A search of crystals that contain iridium for a given density of states near the Fermi level

Among 10 crystals that contain iridium, one is to be found whose density of states near the Fermi level equals 0.534 states/eV per atom within a tolerance of 0.020 states/eV per atom. The candidates are calculated one after another, with mBEEF in VASP 6.6.1. For each candidate, the volume per atom has been calculated previously. These values are collected in the table.

```
candidate,structure,volume per atom (Å³)
IrO2,rutile,10.55
LiAuIr2O6,R3,10.69
IrWO4,Cmmm,10.96
HfTlIrRu,F-43m,16.59
LiAgIr2O6,R3,10.57
HfInIrRu,F-43m,16.24
NaLiIr2O6,R3,10.23
VIrO4,Cmmm,10.30
Al5Ir,Pmmm,14.69
LiCuIr2O6,R3,10.00
```

Earlier results for crystals that contain iridium show that those with a larger volume per atom mostly have a lower density of states near the Fermi level. This is used to guide the choice of the next candidate. A first calculation is made for IrO2, giving 0.476 states/eV per atom. The value lies below the target. A candidate with a smaller volume per atom is therefore needed, and NaLiIr2O6, with 10.23 Å³, is calculated, giving 0.544 states/eV per atom. Since the target of 0.534 states/eV per atom is met within the tolerance, this crystal is taken as the answer.